# Searching crystals that contain gallium for a target formation energy

We look among 15 crystals that contain gallium for a formation energy of -1.423 eV/atom, within 0.060 eV/atom. The formation energy is computed for a single candidate at a time, using PBE in CP2K 2026.2.

The mean atomic mass of every candidate is already known. The table lists it.

| candidate | structure | mean atomic mass (u) |
|---|---|---|
| Al2GaInN4 | P-42m | 36.8 |
| Ga3In5N8 | P-4 | 56.0 |
| Al2GaAs2N | P3m1 | 47.9 |
| CaScGaN2 | R3m | 36.6 |
| Ga3ClO4 | P4/mmm | 38.6 |
| GaInCdO4 | Imma | 51.6 |
| BaGaGeH | P3m1 | 70.2 |
| Al2GaIn3P6 | P1 | 54.5 |
| Al4Ga3InN8 | P-4 | 34.0 |
| AlGa6Sb7 | R3 | 92.7 |
| AlGaSb2N4 | Pm | 49.5 |
| AlGa3In2Sb6 | Pmm2 | 99.7 |
| Zn2Ga3InO8 | Cm | 41.6 |
| Sc3GaN4 | Pm | 32.6 |
| GaIn5P6 | P31m | 69.1 |

A rule of thumb guides the next pick. In earlier results for crystals that contain gallium, those with a higher mean atomic mass mostly have a higher formation energy.

First up is AlGaSb2N4, with a formation energy of -0.018 eV/atom. That is too high. So the next crystal should have a lower mean atomic mass. We pick Sc3GaN4, with 32.6 u. It gives -1.390 eV/atom. The result is within the tolerance of the target value. This crystal is the answer.